# Volume per atom of LaNiSi (I4_1md) as a function of biaxial strain in the (001) plane

Calculations with WC in SIESTA are used to find the biaxial strain in the (001) plane at which LaNiSi (I4_1md) attains a volume per atom of 19.129 Å³, to within 0.040 Å³. Runs can be carried out at -4.5, -3, -1.5 and 0 %, and at no other setting.

The opening run is made at 0 % and gives 19.699 Å³. Physical reasoning fixes the next step. The present value is too high, and stretching a crystal usually gives it more volume, so the search continues with -1.5 %, giving 19.381 Å³. Following a straight line through the two latest results leads to about -2.7 %. The nearest setting, -3 %, produces 19.112 Å³. The result therefore matches the target of 19.129 Å³ within the tolerance, and no further runs are needed.